Question: which of 14 crystals that contain gold has a maximum zone-centre phonon frequency without LO shift of 92.0 cm⁻¹, within 10.0 cm⁻¹? The maximum zone-centre phonon frequency without LO shift is calculated with PET-OMat-S in UPET, one candidate at a time. From earlier calculations, the candidates have the following mean nearest-neighbour distances:

```
candidate,structure,mean nearest-neighbour distance (Å)
Au3Pb,Fm-3m,3.003
Ni2AuPtSi2,P3m1,2.341
NiAu7,Fm-3m,2.891
Al2Au2C3,R3m,2.019
Ni3Au,Pmmm,2.488
Ni2Cu3Au4Sn3,P3m1,2.619
InCuAu,half-Heusler,2.725
AuHg3,Pm-3n,2.934
Ag2AuPd,P-6m2,2.859
Al2AuPd,Heusler,2.715
AuPd3Sn4,C2/m,2.760
Au3PdSn4,P2/m,2.801
BaTiAl4Au4,P4mm,2.682
NiAuSi4,P4/mmm,2.436
```

Since earlier results for crystals that contain gold mostly pair a larger mean nearest-neighbour distance with a lower maximum zone-centre phonon frequency without LO shift, the search is guided by the mean nearest-neighbour distance. The first candidate is AuPd3Sn4. Its maximum zone-centre phonon frequency without LO shift comes out as 188.2 cm⁻¹. The value exceeds the target, so the choice moves to a larger mean nearest-neighbour distance. AuHg3 (2.934 Å) gives 134.2 cm⁻¹. The result is above the target. A larger mean nearest-neighbour distance is needed, so Au3Pb (3.003 Å) comes next and gives 87.3 cm⁻¹. That is the crystal we were looking for, found after three runs.